A target mean nearest-neighbour distance among crystals that contain lead

Using Quantum ESPRESSO and PBEsol, the mean nearest-neighbour distance of 9 crystals that contain lead is calculated one candidate at a time until a value of 2.292 Å within 0.030 Å is found.

Each candidate is listed below with its known mean atomic mass.

| candidate | structure | mean atomic mass (u) |
|---|---|---|
| Si2GePb3C6 | P31m | 69 |
| MgTi2PbO6 | I4mm | 42 |
| GaAu4Pb | R3 | 177 |
| HgPb3Te4 | R3m | 167 |
| TiPbSeO2 | Pmm2 | 73 |
| SrZrTiPbO6 | Pmm2 | 53 |
| Ba2TiPbO6 | P4mm | 63 |
| SiPbSb2 | P3m1 | 120 |
| GeSn2Pb3 | Imm2 | 155 |

A trend is known from earlier results for crystals that contain lead: a higher mean atomic mass mostly goes with a larger mean nearest-neighbour distance. It is applied here to guide the choice.

The search starts with GaAu4Pb, which gives 2.775 Å. A lower mean atomic mass is sought because the last value is too high. The candidate SiPbSb2 (120 u) is taken and gives 2.767 Å. As the last value lies above the target, Ba2TiPbO6, with a lower mean atomic mass of 63 u, follows. It yields 2.137 Å. A straight line through the last two results puts the target at a mean atomic mass of about 77 u. Of the remaining candidates, TiPbSeO2 comes nearest (73 u) and gives 2.147 Å. From the results so far and the rule guiding the search, a mean atomic mass between 73 u and 120 u is indicated for the wanted crystal. No untried candidate falls in this range, and the search is ended after four runs. The closest result was obtained for TiPbSeO2, with 2.147 Å.